For Cd6TeSe2S3 (P31m), the aim is to locate the strain along [1-100] under uniaxial stress at which the transverse strain equals 0.512 % within 0.100 %. The runs below were done with PBE in VASP. For this question the available runs cover -3, -1.5, +1.5 and +3 % only.

The search begins at -3 %, where the result is 0.997 %. Given that a crystal that is stretched in one direction usually shrinks across it, a result that is too high calls for a move toward -1.5 %. The run there gives 0.507 %. This meets the target of 0.512 % within the tolerance, and the search is complete.